## Determination of the biaxial strain in the (001) plane at which HfN (zinc blende) attains a target Fermi velocity

The biaxial strain in the (001) plane at which the Fermi velocity of HfN (zinc blende) reaches 7.35 ×10⁵ m/s, within 0.01 ×10⁵ m/s, was sought by calculations at the PBEsol level with FLEUR. No runs can be carried out except at -2.4, -1.2, 0, +1.2 and +2.4 %.

The starting point was 0 %, for which 7.45 ×10⁵ m/s was found. The first value lies above the target. To establish which way to proceed, a second run was carried out at +2.4 %. The result was 7.35 ×10⁵ m/s. The target of 7.35 ×10⁵ m/s is thus met within the tolerance, and the search is ended after two runs.